Calculations with r2SCAN+rVV10, run in VASP, are used to find the strain along [1-100] under uniaxial stress at which Ga2SeS (P-6m2) has a minimum direct gap of 1.57 eV to within 0.01 eV. Each structure had first been relaxed with PBE+D3(BJ). The available settings are limited to -2.4, -1.6, -0.8 and 0 %.

First run: 1.42 eV at 0 %. Too low at the first, end-of-range setting. That leaves settings on one side only. The next, -1.6 %, gives 1.57 eV. That meets the target of 1.57 eV within the tolerance, and the search stops after two runs.